## Screening of crystals of space group R3 for a target volume per atom

Among 13 crystals of space group R3, the aim was to find one with a volume per atom of 9.0 Å³ within 0.4 Å³. The volume per atom was calculated for one candidate at a time with r2SCAN in VASP 6.6.1. The search was guided by the known mean atomic mass of each candidate, given in the table below.

```
candidate      mean atomic mass (u)
Mg2SiGeO6                      24.5
Ni6IrRuSi6Ge2                  60.0
Y3AlO6                         39.0
Au4SnSb                       171.4
Mg2HfGeO6                      39.6
AlFeBi2O6                      59.7
AlGa2InO6                      37.7
Ru4Si3Sn                       75.9
Pt4Bi3Sb5                     168.0
Si13Ge                         31.3
Lu2YScO6                       58.0
Nb2V3WC3                       62.1
KLiTaNbO6                      41.6
```

Earlier results for crystals of space group R3 had shown a tendency for those with a higher mean atomic mass to have a larger volume per atom as well, and the search made use of this. The first candidate was Pt4Bi3Sb5, for which the volume per atom came out as 24.0 Å³. The value was above the target. A crystal with a lower mean atomic mass, Mg2SiGeO6 at 24.5 u, was calculated next and yielded 9.1 Å³. This value agreed with the target of 9.0 Å³ within the tolerance, and the crystal was taken as the one sought.